**Locating the biaxial strain in the (001) plane at which MnNi3 (Cu3Au type) attains a given Fermi velocity**

The biaxial strain in the (001) plane at which the Fermi velocity of MnNi3 (Cu3Au type) attains 2.62 ×10⁵ m/s, within 0.01 ×10⁵ m/s, was located by means of PBE calculations in Quantum ESPRESSO. Runs are available at -2.25, -1.5, -0.75 and 0 % and at no other settings.

The first calculation, at 0 %, gave 2.74 ×10⁵ m/s. An extreme setting was used for the first run, and its value exceeded the target. The remaining candidates therefore all lay to one side of it. Moving to -1.5 % gave 2.67 ×10⁵ m/s. A straight line through the last two points reaches the target at about -2.57 %. The nearest available setting is -2.25 %, which gave 2.62 ×10⁵ m/s. With this value inside the tolerance, the search was concluded.